Using HSE06 in VASP, we compute the band gap of 13 crystals that contain aluminium one by one until a candidate reaches 1.660 eV within 0.200 eV. The geometries stem from an earlier relaxation at the PBE level.

For every candidate, the mean atomic mass is already known and appears in the table below.

\begin{tabular}{lrr}
\hline
candidate & structure & mean atomic mass (u) \\
\hline
AlInAsP & R3m & 61.9 \\
AlGa2AsN2 & P3m1 & 44.9 \\
Al5AsP4 & I-4 & 33.4 \\
AlSb & rock salt & 74.4 \\
Al3Ga2As5 & R3m & 59.5 \\
Al2B3N5 & Cm & 15.6 \\
CsAlBr4 & Pnma & 79.9 \\
AlCuO2 & P6\_3/mmc & 30.6 \\
InAlN2 & R-3m & 42.5 \\
Na2AlGaSi4O12 & C2 & 22.4 \\
TaAlSi2O8 & I-4m2 & 32.7 \\
AlGa2P3 & Imm2 & 43.2 \\
Al3Ga3Sb4As2 & Pm & 77.2 \\
\hline
\end{tabular}

The choice of candidates follows a trend seen in earlier results for crystals that contain aluminium. In these, a higher mean atomic mass usually comes with a smaller band gap. The search begins with AlInAsP, which yields 1.387 eV. Since the result is too low, the next candidate has a lower mean atomic mass. Al3Ga2As5 (59.5 u) gives 1.731 eV. This crystal fulfils the criterion, which concludes the search.